Searching films with (110) faces that contain phosphorus for a given minimum direct gap

Among 14 films with (110) faces that contain phosphorus, the goal is a minimum direct gap of 1.38 eV, within 0.08 eV. Candidates are calculated individually with PBEsol using Quantum ESPRESSO.

The table below lists the mean nearest-neighbour distance of each candidate, as known from earlier calculations.

| candidate | crystal structure | film | mean nearest-neighbour distance (Å) |
|---|---|---|---|
| In2AsP(110) | – | 9 Å, P at the surface | 2.563 |
| ScPO4(110) | I4_1/amd | 9.3 Å | 1.644 |
| SrCaPCl(110) | P4/mmm | 6.1 Å | 2.848 |
| Al2AsP(110) | Pmn2_1 | 6.8 Å | 2.339 |
| In2SbP(110) | – | 9 Å, P at the surface | 2.633 |
| AlP(110) | zinc blende | 3.9 Å | 2.291 |
| In3As2P(110) | – | 13 Å, P at the surface | 2.583 |
| GaP(110) | zinc blende | 17.3 Å | 2.342 |
| Al7As5P2(110) | – | 14 Å, P at the surface | 2.409 |
| ZnSnP2(110) | I-42d | 7.9 Å | 2.375 |
| BaLi4P2(110) | I4_1/amd | 8.2 Å | 2.439 |
| SrCaPBr(110) | P4/mmm | 9.2 Å | 2.921 |
| In2PN(110) | – | 8 Å, N at the surface | 2.253 |
| B3P2N(110) | – | 10 Å, N at the surface | 1.765 |

In films with (110) faces that contain phosphorus, the mean nearest-neighbour distance and minimum direct gap have tended to move in opposite directions in earlier results: a larger mean nearest-neighbour distance mostly means a smaller minimum direct gap. That guides the search.

Starting with BaLi4P2(110), the calculated minimum direct gap is 0.21 eV. That falls short, so the next candidate is In2PN(110), with a smaller mean nearest-neighbour distance of 2.253 Å. Its result is 0.32 eV. That is too low, so the next candidate should have a smaller mean nearest-neighbour distance: B3P2N(110), with 1.765 Å. It gives 0.64 eV. Since the result is too low, I moved to a crystal with a smaller mean nearest-neighbour distance, namely ScPO4(110) (1.644 Å), which gives 4.29 eV. At this point there is nothing left to try. The rule we used, together with the values already in hand, puts the mean nearest-neighbour distance of the wanted crystal between 1.644 Å and 1.765 Å, with 1.38 eV as the aim. None of the untried candidates has a value in that range. For reference, B3P2N(110) came closest at 0.64 eV.